The aim here is to find the pressure at which the lattice parameter c of Ba3SrNb2O9 (P6_3/mmc) reaches 15.8983 Å, within 0.0200 Å. This is done with calculations using CHGNet 0.3.0 in the chgnet package. No settings other than 0, 2, 4 and 6 GPa can be used in the calculations.

The search starts at 6 GPa, where the result is 15.7754 Å. At this stage the value is too low. Since pressure usually shortens the lattice parameters, the search moved to 2 GPa, and the calculation there gave 16.0431 Å. A straight line through the last two runs reaches the target at about 4.2 GPa. The nearest setting available is 4 GPa, which gives 15.9062 Å. Since this lies within the tolerance, no further runs are needed.